Calculations with the unnamed plane-wave code, using PBEsol, are performed candidate by candidate in order to find which of 16 crystals that contain thorium has a maximum zone-centre phonon frequency without LO shift of 793.88 cm⁻¹, within 30.00 cm⁻¹.

For each candidate the volume per atom has been computed before, and the results are set out here.

```
candidate  structure  volume per atom (Å³)
ThS        rock salt                 22.61
ThPd2Si2      I4/mmm                 17.44
ThGeO4      I4_1/amd                 14.25
ThZr2O6         C2/m                 14.44
ThZnIr         P-62m                 19.86
ThCu2H2       P6/mmm                 11.87
ThSe2           Pnma                 24.68
ThS2            Pnma                 21.66
ThTe       rock salt                 30.35
ThMn2Ge2      I4/mmm                 16.94
ThHf2O6         C2/m                 14.32
ThLa       CsCl type                 31.81
Th2Tl         I4/mcm                 29.80
ThAl8Pd4      I4/mmm                 16.22
ThPd2H2       P6/mmm                 13.20
ThOs2B2         Fddd                 14.88
```

Which candidate to try is decided with reference to crystals that contain thorium, for which earlier work shows that a larger volume per atom is mostly accompanied by a lower maximum zone-centre phonon frequency without LO shift.

For ThSe2, the first crystal calculated, the maximum zone-centre phonon frequency without LO shift is 200.18 cm⁻¹. Being too low, the result points towards a smaller volume per atom. The choice falls on ThGeO4 (14.25 Å³), which gives 803.51 cm⁻¹. This is the crystal that was sought, and the search ends after two runs.